A worked example: the lattice parameter a of Al2Ga3As4P (Cm) as a function of the share of As replaced by Sb

Using PBE in VASP 6.6.1, we will search for the share of As replaced by Sb at which the lattice parameter a of Al2Ga3As4P (Cm) comes to 21.9418 Å, allowing a deviation of 0.0700 Å. In this tutorial, the only settings we can run are 0, 25, 50, 75 and 100 %.

To begin, a run at 0 % yields 20.9147 Å. Because we started at an extreme setting and the result was too low, there is only one direction left to go. Next comes 50 %, which gives 21.5943 Å.

A straight line through the last two runs reaches the target at about 76 %. The nearest available setting is 75 %, which gives 21.9281 Å. We are now within the tolerance, which ends the search after three runs.